Screening films with (11-20) faces by electron affinity

The target is an electron affinity of 1.95 eV, with a tolerance of 0.10 eV. We compute candidates from 11 films with (11-20) faces one after the other, using HSE06@PBE in GPAW 26.7.0. We take the crystal structures as relaxed with PBE and do not relax them again. Earlier calculations give the band gap for every candidate, as the following table shows.

```
candidate,crystal structure,film,band gap (eV)
MgGeN2(11-20),P3m1,6.5 Å,2.1
KYS2(11-20),R-3m,6.1 Å,3.0
Al5In2N7(11-20),–,"11 Å, In at the surface",2.2
CsMgCl3(11-20),P6_3/mmc,7.5 Å,6.0
Mg2AsI(11-20),R3m,6.7 Å,2.0
BaSrF4(11-20),R-3m,6.5 Å,7.2
GaAs(11-20),wurtzite,6.1 Å,1.5
MgZnSe2(11-20),R3m,8.3 Å,3.1
Li2NbBiO6(11-20),R-3,5.3 Å,2.6
Y2O3(11-20),P-3m1,3.7 Å,4.2
CsKBr2(11-20),R-3m,7.4 Å,4.6
```

Among films with (11-20) faces, a larger band gap has mostly gone together with a smaller electron affinity in earlier results, and the search makes use of this.

The search opens with GaAs(11-20). Its electron affinity is 4.20 eV. Too high. Next comes Y2O3(11-20), with a larger band gap of 4.2 eV. We obtain 1.58 eV. The result lies below the target. We move to a smaller band gap and choose KYS2(11-20) (3.0 eV), which yields 1.91 eV. This crystal is the one the search looks for, and the search ends after three runs.